Question: what biaxial strain in the (001) plane gives ZrHf2GeO8 (C2) a mean nearest-neighbour distance of 1.9524 Å, within 0.0009 Å? Runs at several settings with LDA in the unnamed code answer it. The calculations are limited to -1.2, 0, +1.2 and +2.4 %, and no other settings are possible.

Run 1 is at 0 %. It gives 1.9577 Å. So far the result is too high. From physics we know that stretching a crystal usually moves its atoms apart. Following that, the next run is at -1.2 %, which gives 1.9521 Å. This is within the tolerance, so the search stops here.